The task is to find, among 12 crystals that contain oxygen, one with an effective electron mass of 0.528 mₑ, give or take 0.020 mₑ. Candidates are calculated one by one with WC in FLEUR. Before any of these values were calculated, the structures were relaxed using r2SCAN. Earlier calculations already give the minimum direct gap of each candidate, as the table below shows.

| candidate | minimum direct gap (eV) |
|---|---|
| ZrSnO3 (P4mm) | 2.084 |
| Sr2AlSbO6 (Fm-3m) | 2.279 |
| CaZr2PbO6 (Cmmm) | 2.980 |
| Ba2TaBiO6 (R-3) | 2.541 |
| Rb3BrO (Pm-3m) | 0.467 |
| HfTiPb2O6 (R3m) | 2.700 |
| Sr2HfSiO6 (Fm-3m) | 4.267 |
| SnO2 (rutile) | 0.930 |
| BaCaZr2O6 (Cmmm) | 3.287 |
| TiO2 (P4_2/nmc) | 2.525 |
| K3BrO (Pm-3m) | 0.969 |
| Sr2CaO3 (P-3m1) | 3.440 |

Earlier results for crystals that contain oxygen show that those with a larger minimum direct gap mostly have a larger effective electron mass as well, which helps to guide the choice.

1. The search opens with Sr2AlSbO6, and the result is 0.300 mₑ.
2. The result falls short, pointing to a crystal with a larger minimum direct gap. We take BaCaZr2O6, at 3.287 eV, and obtain 0.516 mₑ.

This is the crystal being sought, so the search ends here.